Selection of a crystal with a chosen density from crystals of space group Pm

The goal is a crystal with a density of 7.55 g/cm³, within 0.20 g/cm³, from among 10 crystals of space group Pm. Each candidate is computed separately using LDA in SIESTA 5.4.2.

The mean atomic mass of each candidate is already known and is listed below.

```
candidate      mean atomic mass (u)
NiPd2RuSi4                    60.62
Ti3VSi3Ge                     43.93
Pd3IrSi4                      77.98
Sc2ZnSnN4                     41.25
W2Mo2Se7S                     95.37
Ni3PtSi2Ge2                   71.57
Cd3Pd3Sb2                    112.50
ZrHf2Ti3Al2Ni                 78.27
Mg2ZnCdSO3                    38.31
TaWTe2S2                     114.02
```

In earlier results for crystals of space group Pm, the mean atomic mass and the density mostly rise together: a higher mean atomic mass comes with a higher density. The search uses this. Ti3VSi3Ge is calculated first and gives a density of 5.17 g/cm³. The value lies below the target. Next comes Pd3IrSi4, which has a higher mean atomic mass, namely 77.98 u, and gives 9.17 g/cm³. Joining the last two results by a straight line gives a mean atomic mass of about 64.19 u for the target. NiPd2RuSi4, whose mean atomic mass is 60.62 u, is the nearest remaining choice and gives 7.57 g/cm³. The target was 7.55 g/cm³. This crystal meets it within the tolerance, so the search stops here.